**Selection from crystals of three elements by cohesive energy**

Among 10 crystals of three elements, one with a cohesive energy of 2.764 eV/atom to within 0.080 eV/atom was sought. Candidates were calculated one at a time with r2SCAN in VASP 6.6.1.

The mean atomic mass is already known for every candidate and is listed below.

\begin{tabular}{lr}
\hline
candidate & mean atomic mass (u) \\
\hline
SrZn2O3 (Immm) & 44.4 \\
Al6AsN5 (P31m) & 25.6 \\
Ca2MgO3 (P-3m1) & 25.4 \\
LiBS2 (I-42d) & 20.5 \\
GaAgO2 (P3m1) & 52.4 \\
Al3InAs4 (Amm2) & 61.9 \\
AlAgSe2 (P3m1) & 73.2 \\
NaPN2 (I-42d) & 20.5 \\
LiInTe2 (P3m1) & 94.2 \\
CaMgC4 (Cmmm) & 18.7 \\
\hline
\end{tabular}

The choice of candidates was guided by earlier results for crystals of three elements, in which those with a higher mean atomic mass mostly show a lower cohesive energy.

The first candidate is CaMgC4, with a calculated cohesive energy of 5.591 eV/atom. Too high. A crystal with a higher mean atomic mass is chosen, LiInTe2 (94.2 u), and gives 2.793 eV/atom. This matches 2.764 eV/atom within the tolerance, and the search ends with this crystal.